Exercise: at which biaxial strain in the (0001) plane does the minimum direct gap of Sc4InN5 (R-3m) reach 1.140 eV, within 0.020 eV? We answer this with WC calculations in FLEUR MaX-R8.1. The geometries used here come from an earlier relaxation with LDA. Consider only -2, -1, 0, +1 and +2 %, since runs at any other setting are not possible here.

The first run, at 0 %, gives 1.327 eV. The result exceeds the target. With only one run the direction is unknown, so we calculate at +2 % as well and obtain 1.482 eV. From the last two runs, a linear estimate gives −2.4 %. The run at the nearest setting, −2 %, yields 1.151 eV. The value is accepted. In total, three runs were made.